Progress on finding the pressure that gives K4Cd2CS2 (P4/mmm) the wanted change in volume per atom

At what pressure does the change in volume per atom of K4Cd2CS2 (P4/mmm) come to -4.96 %, within 0.30 %? To answer this, we ran calculations with PBE in VASP 6.6.1 at a sequence of settings. Only the settings 0.5, 1, 1.5 and 2 GPa were available for runs, and no values between them have been computed.

We began at 2 GPa and obtained -8.72 %. Since the first result was too low and had come from a setting at the edge of the range, every remaining candidate lay on a single side of it. The search moved to 1 GPa, and this run gave -4.77 %. Since this is within the tolerance, the search was complete.